Al3GaInN5 (R3m): finding the right biaxial strain in the (0001) plane for a target mean nearest-neighbour distance

Goal for Al3GaInN5 (R3m): find the biaxial strain in the (0001) plane at which its mean nearest-neighbour distance reaches 1.930 Å, within 0.001 Å. We calculate this with MACE-MPA-0 in MACE. The available settings are limited to -2, -1, 0, +1 and +2 %, and the answer must be sought among these.

First run at −1 %: 1.920 Å.

With the value too low and knowing that stretching a crystal usually moves its atoms apart, we step over to 0 %. That run gives 1.925 Å.

The linear estimate says about +1.0 %. We ran the nearest available setting, +1 %, and got 1.930 Å.

That matches 1.930 Å within the tolerance. Search finished.